The question here is at which pressure the minimum direct gap of GaCuO2 (R-3m) reaches 1.83 eV, within 0.01 eV. We answer it with PBEsol calculations in FLEUR. The structures used here come from an earlier relaxation with r2SCAN. The available settings are 0, 2.5, 5, 7.5 and 10 GPa, and no others can be run.

At 0 GPa, the first calculation gives 1.68 eV. With the first run at one end of the range and its value too low, the remaining choices all lie on one side. Running 5 GPa gives 1.83 eV. The target of 1.83 eV is met within the tolerance, and the search ends here.